Here the task is to find which share of C replaced by Ge gives SiC (wurtzite) a mean nearest-neighbour distance of 2.172 Å, within 0.030 Å, and r2SCAN calculations in VASP do the work. Now, runs can be done at 0, 33.3, 66.7, 83.3 and 100 %, but not at any other setting.

Our opening run at 66.7 % yields 2.074 Å. That's below the target. Since one run can't tell us the direction, we add a run at 100 %, which gives 2.396 Å. Following a straight line through the last two results lands us near 77 %. Running at the closest setting, 83.3 %, we get 2.187 Å. So we have hit the target of 2.172 Å within the tolerance, and it took three runs in total.